# How the pressure sets the density of GaInN2 (R-3m)

To find the pressure for which the density of GaInN2 (R-3m) equals 8.597 g/cm³ within 0.030 g/cm³, we run a series of PBEsol calculations in VASP 6.6.1. Runs are only possible at the following settings: 0, 4, 8 and 16 GPa.

We start at 0 GPa, which gives 8.035 g/cm³. It is well established that pressure raises the density. With the current value too low, the sensible next choice is 4 GPa, and it yields 8.191 g/cm³. A linear estimate through the two most recent results points to about 14.4 GPa. At 16 GPa, the nearest setting available, we get 8.604 g/cm³. This is close enough to the target of 8.597 g/cm³, within the tolerance, and the search ends after three runs.

Here are all of the runs from this part, in the order in which they were made.

```
pressure (GPa),density (g/cm³)
0,8.035
4,8.191
16,8.604
```